Which of 14 crystals that contain thallium has a band gap of 1.544 eV, within 0.060 eV? We calculate the band gap for one candidate at a time. Each run uses r2SCAN in GPAW 26.7.0. The formation energy of each candidate was calculated earlier. The next table gives these values.

| candidate | formation energy (eV/atom) |
|---|---|
| TlCdSbS (R3m) | -0.25 |
| GaTlS2 (I222) | -0.44 |
| LuYTl6 (P4/mmm) | -0.26 |
| YTlSe2 (I4/mcm) | -1.37 |
| TlPbBr3 (Pnma) | -1.16 |
| Rb2LuTlCl6 (P4/mmm) | -2.03 |
| Cs2TlAuI6 (P4/mmm) | -1.04 |
| Tl2TeI6 (Fm-3m) | -0.56 |
| TlPd6BBi (P-6) | -0.19 |
| InTlAg2S4 (I-4) | -0.42 |
| InTlCu2Se4 (P222_1) | -0.44 |
| RbTlH2 (P4/mmm) | 0.17 |
| TlGeI3 (R3m) | -0.60 |
| Tl2SnBr6 (Fm-3m) | -1.02 |

Earlier data on crystals that contain thallium help here. In these, the band gap is mostly smaller where the formation energy is higher. This tells us which candidate to try.

1. First comes GaTlS2. The calculated band gap is 0.949 eV.
2. The last result is too low. We therefore try Tl2SnBr6, whose formation energy of -1.02 eV/atom is lower. This gives 1.534 eV.

The result is close enough to the target. This crystal is the answer.